This memo sets out a search among 9 crystals of space group P-4m2 for a density of 2.904 g/cm³ within 0.100 g/cm³, calculating one candidate at a time with PBE in VASP.

The mean atomic mass of each candidate is already known and is listed below.

```
candidate,mean atomic mass (u)
Rb2ZrH4,38.0
Mg5CdTe6,83.3
Sr2WPb3C2,125.6
GaIn3As4,89.2
GaBAs2,57.6
Si7B,25.9
BSi2N,20.2
AlB3As4,44.9
Dy3GaS2,103.6
```

Past results for crystals of space group P-4m2 suggest that a higher mean atomic mass mostly means a higher density, and this is used to guide the search. The first candidate is GaIn3As4, with a density of 5.254 g/cm³. Being too high, this points towards a lower mean atomic mass. The candidate Rb2ZrH4, with a mean atomic mass of 38.0 u, gives 2.905 g/cm³. The result lies within tolerance of the target of 2.904 g/cm³, so the search closes with this crystal.